Looking through crystals that contain silicon for a given mean nearest-neighbour distance

Which of these 15 crystals that contain silicon has a mean nearest-neighbour distance of 1.85 Å, within 0.03 Å? I answered this with PBE calculations in VASP 6.6.1, one candidate after another. Each candidate is listed with its mean atomic mass, known beforehand.

```
candidate    structure  mean atomic mass (u)
SiSnC               Cm                  52.9
NiRuSi4         P4/mmm                  45.4
SiGe4             Imma                  63.7
MgCu2SiS4       Pmn2_1                  38.5
YTaSiGeO8        I-4m2                  41.5
ZrHfRe2Si2        Amm2                 116.4
Ti4Si3Ge          P2/m                  43.5
WMoSi2Ge2           Cm                  80.2
WSi2C3            Imm2                  46.0
NiIr3Si2Ge2       Fmm2                 104.6
Si3C5            P-43m                  18.0
HfTiSi2O8         Cmmm                  34.2
Co2NiPtSi8         R3m                  49.7
FeNi2Si        Heusler                  50.3
Si2Ge3Sn            Cm                  65.5
```

The choice is guided by earlier results for crystals that contain silicon, where a higher mean atomic mass has mostly come with a larger mean nearest-neighbour distance. Starting with SiGe4, I obtain a mean nearest-neighbour distance of 2.46 Å. The result is too high. Next is Si3C5, whose mean atomic mass is lower at 18.0 u, and it gives 1.75 Å. Drawing a straight line through the two most recent results, the target corresponds to a mean atomic mass of roughly 24.4 u. Of the candidates left, HfTiSi2O8 (34.2 u) is nearest, and its result is 1.85 Å. I stopped here, since this crystal fits the target of 1.85 Å.